The aim was to find the pressure at which the change in volume per atom of Ga3AsP2 (P3m1) reached -4.493 %, within 0.300 %. Calculations with PBEsol in Quantum ESPRESSO were used. Runs were possible only at 2, 4, 6 and 8 GPa.

The first run, at 8 GPa, gave -8.038 %.

The search opened at an extreme setting. The value there was under the target, so the next run moved inward to 6 GPa, which yielded -6.336 %.

A straight line through the two latest runs gave about 3.8 GPa for the target, so the next run was at 4 GPa, the closest available. It gave -4.459 %.

As this lay within the tolerance, the search stopped here, having used three runs.

The table below records every run from this study in the order it was carried out.

| pressure (GPa) | change in volume (%) |
|---|---|
| 8 | -8.038 |
| 6 | -6.336 |
| 4 | -4.459 |